### Locating the biaxial strain in the (0001) plane at which NaBiS2 (R-3m) reaches a set band gap

The aim is to find the biaxial strain in the (0001) plane at which NaBiS2 (R-3m) has a band gap of 1.54 eV, to within 0.01 eV. Calculations use PBE in CP2K. Only the settings -1.5, -1, -0.5 and 0 % can be computed, and the search is restricted to them.

We start at 0 % and obtain 1.43 eV. Run one was made at the edge of the available settings. Its value was too low, which leaves settings on one side only. Setting -0.5 % comes next and gives 1.47 eV. The straight line through the last two results meets the target at roughly -1.38 %. Running at the nearest setting, -1.5 %, gives 1.54 eV. That meets the target of 1.54 eV within the tolerance. The search ends after three runs.